# Picking from crystals of four elements a crystal with the right minimum direct gap

I looked for one of 10 crystals of four elements with a minimum direct gap of 1.196 eV within 0.080 eV, calculating the candidates one by one with PBEsol in Quantum ESPRESSO.

Here are the formation energies of the candidates, as known from previous calculations:

\begin{tabular}{lr}
\hline
candidate & formation energy (eV/atom) \\
\hline
YAl2InO6 (P-3m1) & -2.831 \\
Zn3BeSeS3 (R3m) & -0.801 \\
Ti4GeSnO12 (C2) & -2.505 \\
YAl4Ga3N8 (Pm) & -1.083 \\
YAl2GaO6 (Pm) & -2.767 \\
Li2TlBiCl6 (Fm-3m) & -1.015 \\
Cs2GePbBr6 (Fm-3m) & -1.342 \\
CsPbI2Br (P4/mmm) & -1.242 \\
ZnCdSeS (Pmm2) & -0.646 \\
GaBAsP (R3m) & -0.114 \\
\hline
\end{tabular}

I chose candidates with one trend in mind: in earlier results for crystals of four elements, those with a higher formation energy tend to have a smaller minimum direct gap.

The search began with YAl4Ga3N8, giving 2.579 eV. Being above the target, this pointed towards a higher formation energy, so I took GaBAsP next, with a formation energy of -0.114 eV/atom, and got 1.186 eV. So this is the crystal in question, and the search ended after two runs.